## A worked search: band gap across crystals that contain cadmium

We have 14 crystals that contain cadmium. We want one with a band gap of 2.3 eV, give or take 0.1 eV. Each candidate is calculated in turn, using DD-r2SCANH in VASP 6.6.1. Before these calculations, each structure was relaxed with r2SCAN. The mean atomic mass needs no new calculation. Here are the known values for all candidates.

```
candidate,structure,mean atomic mass (u)
MgCdSe2,R3m,73.66
HfCdO3,I4/mcm,67.78
Cd2HgC3N6,C2/m,45.46
Zn2CdSeS2,I-4m2,64.38
CdCN2,R-3m,38.11
CdSe,zinc blende,95.69
CdTiO3,I4/mcm,41.65
MgCdO2,R3m,42.18
Sr2CdSe2F2,P-4m2,69.08
CdS,wurtzite,72.23
Zn3CdS4,P-43m,54.60
Ca2CdSe2F2,P-4m2,55.50
Zn2CdC3N6,C2/m,30.27
MgCd3Se4,P-43m,84.68
```

Here a rule from crystals that contain cadmium helps. As the mean atomic mass goes up, the band gap mostly goes down in these crystals. We choose accordingly.

The first candidate is Zn2CdSeS2. Its band gap comes out at 2.7 eV.

Since the value exceeds the target, the next candidate should have a higher mean atomic mass. This is MgCdSe2, at 73.66 u, which yields 2.8 eV.

The value for MgCdSe2 went the wrong way. A rule of thumb is only a tendency. Clearly the mean atomic mass is not the whole story. We keep searching. Since the value exceeds the target, the next candidate should have a higher mean atomic mass. This is MgCd3Se4, at 84.68 u, which yields 2.3 eV.

So this is the crystal that matches the target of 2.3 eV. The search ends.